**Which of the crystals of space group P6_3/mmc has the wanted maximum zone-centre phonon frequency without LO shift**

We seek, among 15 crystals of space group P6_3/mmc, one with a maximum zone-centre phonon frequency without LO shift of 526.7 cm⁻¹ (tolerance 20.0 cm⁻¹). Candidates are calculated one by one with PET-OMat-S in UPET 0.3.1. The candidates are listed below with their mean atomic mass, which is known beforehand.

```
candidate  mean atomic mass (u)
ScGa3C3                      41
Zr2VC                        61
LaGaAu                      135
Ir5B4                       112
NbC                          52
AlMoN2                       38
CaZrTe3                     103
SrIrAs                      118
VHI                          60
Au                          197
NiRuGe                       77
MgO                          20
RbTaBr3                     101
CoAgO2                       50
YCrGe3                       72
```

Earlier results for crystals of space group P6_3/mmc show that those with a higher mean atomic mass mostly have a lower maximum zone-centre phonon frequency without LO shift. This guides the choice. First, CoAgO2: 655.2 cm⁻¹. Above target, so the next candidate has a higher mean atomic mass. This is Zr2VC, at 61 u, giving 531.7 cm⁻¹. This is the crystal we were looking for, so the search ends here.